Our aim is an electron affinity of 4.44 eV for Sn (diamond), within 0.02 eV. The setting to vary is the thickness of a hydrogen-capped film with (111) faces, and each run is a revPBE+D3(BJ) calculation in GPAW. We took structures that had already been relaxed with PBEsol. Runs can be done at 3.8, 7.5, 11.3 and 15.1 Å, but not at any setting in between or beyond.

The first run, at 7.5 Å, gives 4.24 eV. That is too low, and one run does not show which way to go, so a second run is made at 15.1 Å. It gives 4.45 eV. That meets the target: at 15.1 Å the result is 4.45 eV, after two runs in total.